Our goal is a crystal with a mean nearest-neighbour distance of 2.47 Å, allowing 0.03 Å either way. There are 11 crystals of two elements to choose from, and each calculation, done with revPBE in SIESTA 5.4.2, covers one of them. To guide the choice, we use the mean atomic mass, which is known for all candidates:

| candidate | structure | mean atomic mass (u) |
|---|---|---|
| CdAg | WC type | 110 |
| SiC | P6_3mc | 20 |
| ZrCu | Cmcm | 77 |
| PtS2 | Pnnm | 86 |
| PdPt | P4/mmm | 151 |
| Pd2Ge | P6_3/mmc | 95 |
| CaTl3 | Cu3Au type | 163 |
| TaZn2 | cubic Laves | 104 |
| NiP2 | Pnnm | 40 |
| CaF2 | Pmc2_1 | 26 |
| HfN | wurtzite | 96 |

Among crystals of two elements, a higher mean atomic mass has mostly gone with a larger mean nearest-neighbour distance in earlier results, which tells us where to look. The first candidate is SiC. Its mean nearest-neighbour distance comes out as 1.90 Å. This is too low, so a crystal with a higher mean atomic mass is chosen next: ZrCu, with a mean atomic mass of 77 u. It gives 2.68 Å. Since the result exceeds the target, the next candidate has a lower mean atomic mass. This is NiP2 (40 u), which gives 2.23 Å. At this point the exercise has a clear outcome. Following the rule, the wanted crystal should have a mean atomic mass from 40 u to 77 u, but no untried candidate lies in that interval. Of the crystals we did compute, ZrCu came nearest, with 2.68 Å. In all, the search took three runs.